The task is to find, among 12 crystals that contain ruthenium, one with a density of states near the Fermi level of 0.99 states/eV per atom within 0.03 states/eV per atom. Each candidate is calculated in turn with SCAN in VASP. The crystal structures were relaxed beforehand with another method, PBE.

Each candidate's mean atomic mass is listed here:

```
candidate           mean atomic mass (u)
AlCu2Ru (P4/mmm)                    63.8
NiRuSi4 (R-3m)                      45.4
Ba2TaRuO6 (P4/mmm)                  65.3
VRuO4 (Cmmm)                        36.0
NiPtRu2Si4 (Pm)                     71.0
TiNb3Ru4 (Cmmm)                     91.4
CoRuSi4 (R-3m)                      45.4
CoRu (C2/m)                         80.0
Ta2Ru2CN3 (P3m1)                    77.3
IrRuSi4 (R-3m)                      67.6
Ca2NbRuO6 (I4/m)                    37.0
Fe2PtRu (P4/mmm)                   102.0
```

To choose the next candidate, use the trend seen earlier for crystals that contain ruthenium: those with a higher mean atomic mass mostly have a higher density of states near the Fermi level.

1. For CoRuSi4, the first candidate, the calculation gives 0.30 states/eV per atom.
2. That is too low, so a crystal with a higher mean atomic mass comes next: TiNb3Ru4, with a mean atomic mass of 91.4 u. It gives 0.97 states/eV per atom.

The search therefore ends here, after two runs, with the crystal that reaches 0.99 states/eV per atom.